For CuAuO2 (R-3m), the pressure was sought at which the lattice parameter a equalled 3.04 Å to within 0.01 Å. The lattice parameter a was calculated with PET-OMat-S using UPET 0.3.1. The calculations were restricted to 0, 2, 4, 6 and 8 GPa, and no other settings were available.

The initial setting was 8 GPa, for which 2.97 Å was obtained. The current value was too low, and because pressure usually shortens the lattice parameters, the search turned to the side this implied. At 6 GPa the result was 2.98 Å. Continuing in the same direction, the next calculation was carried out at 2 GPa and gave 3.02 Å. Drawing a straight line through the two most recent results gave an estimate of about 0.0 GPa. At 0 GPa, the nearest setting available, the value was 3.04 Å. This met the target of 3.04 Å within the tolerance, and no further runs were made.